At what biaxial strain in its plane does the band gap of GeSe (single layer) reach 0.964 eV, within 0.007 eV? Calculations with LDA in Quantum ESPRESSO are used to answer this. The available settings are limited to 0, +0.5, +1 and +1.5 %.

A first calculation at 0 % gives 0.824 eV.

The value from the first run, at the end of the range, is too low. The search therefore continues on the one remaining side with +1 %, which yields 0.927 eV.

The last two runs, joined by a straight line, point to about +1.36 %. At +1.5 %, the nearest available setting, the result is 0.969 eV.

The target value 0.964 eV is reached within the tolerance, which ends the search.